Picking one of the crystals that contain yttrium by its Fermi velocity

We have 11 crystals that contain yttrium. We want one with a Fermi velocity of 6.55 ×10⁵ m/s, give or take 0.20 ×10⁵ m/s. Each candidate is calculated in turn with LDA in FLEUR. Structure relaxation was done separately, with r2SCAN.

Each candidate's mean atomic mass is known in advance, as follows:

```
candidate    structure  mean atomic mass (u)
YInP2           P4/mmm                  66.4
YGe               Cmcm                  80.8
YRh          CsCl type                  95.9
YGa3        Cu3Au type                  74.5
YSe        zinc blende                  83.9
LiY2Pt         Heusler                  95.0
YGa2            P6/mmm                  76.1
YSe          rock salt                  83.9
YSe           wurtzite                  83.9
YSi2            P6/mmm                  48.4
YB2             P6/mmm                  36.8
```

Earlier results for crystals that contain yttrium show a trend. Those with a higher mean atomic mass mostly have a lower Fermi velocity. We use this to guide the choice.

1. We calculate YSe (zinc blende) first. Its Fermi velocity is 5.07 ×10⁵ m/s.
2. The result is too low. YGa3 has a lower mean atomic mass, namely 74.5 u. It comes out at 7.69 ×10⁵ m/s.
3. The linear estimate from the last two results is a mean atomic mass of about 78.6 u. Among the remaining candidates, YGe is nearest, with 80.8 u. The result is 4.43 ×10⁵ m/s.
4. Linear estimate from the last two results: mean atomic mass about 76.7 u. Closest remaining candidate YGa2 (76.1 u) gives 6.46 ×10⁵ m/s.

This crystal is the one sought. The search took four runs.